Here we search 13 crystals that contain silicon for one with a minimum direct gap of 4.23 eV, accepting a deviation of 0.20 eV. The calculations, made one candidate at a time, use r2SCAN in the unnamed plane-wave code.

Before we begin, it is helpful to see the mean nearest-neighbour distance of each candidate. The values in the table come from earlier calculations.

```json
[
  {"candidate": "SiC2", "structure": "P3m1", "mean nearest-neighbour distance (Å)": 1.7196},
  {"candidate": "Li2SiO3", "structure": "Cmc2_1", "mean nearest-neighbour distance (Å)": 1.7176},
  {"candidate": "Si5GeSn2", "structure": "Cmm2", "mean nearest-neighbour distance (Å)": 2.4469},
  {"candidate": "ZrSi3O8", "structure": "Cmmm", "mean nearest-neighbour distance (Å)": 1.8094},
  {"candidate": "Mg4SiSnO8", "structure": "F-43m", "mean nearest-neighbour distance (Å)": 1.8669},
  {"candidate": "SiGe13", "structure": "R3m", "mean nearest-neighbour distance (Å)": 2.4429},
  {"candidate": "Sr4AlGa3Si4H4", "structure": "P3m1", "mean nearest-neighbour distance (Å)": 2.1010},
  {"candidate": "TiSi4C5", "structure": "I-4m2", "mean nearest-neighbour distance (Å)": 1.9040},
  {"candidate": "MgSiO3", "structure": "Cmcm", "mean nearest-neighbour distance (Å)": 1.8435},
  {"candidate": "Li2CdSiS4", "structure": "I-4", "mean nearest-neighbour distance (Å)": 2.2646},
  {"candidate": "Si3Sn", "structure": "Fmm2", "mean nearest-neighbour distance (Å)": 2.4196},
  {"candidate": "Si3Ge", "structure": "P2/m", "mean nearest-neighbour distance (Å)": 2.3642},
  {"candidate": "Mg8SiGe2Sn", "structure": "I4/mmm", "mean nearest-neighbour distance (Å)": 2.7736}
]
```

Among crystals that contain silicon, a larger mean nearest-neighbour distance has mostly gone together with a smaller minimum direct gap in earlier results. This helps us decide which candidate to try next.

A first calculation is made for Sr4AlGa3Si4H4. The result is 1.26 eV.

This is too low, so we next choose a crystal with a smaller mean nearest-neighbour distance: SiC2, whose mean nearest-neighbour distance is 1.7196 Å. It gives 3.19 eV.

The result falls short of the target. Following the rule of thumb, we move to a smaller mean nearest-neighbour distance and calculate Li2SiO3, whose mean nearest-neighbour distance is 1.7176 Å. The result is 6.37 eV.

At this point the search has no crystal to propose. With 4.23 eV as the goal, the results so far and the rule we followed indicate a mean nearest-neighbour distance between 1.7176 Å and 1.7196 Å for the wanted crystal. None of the remaining candidates has a value in that range. For reference, the closest result was that of SiC2, at 3.19 eV.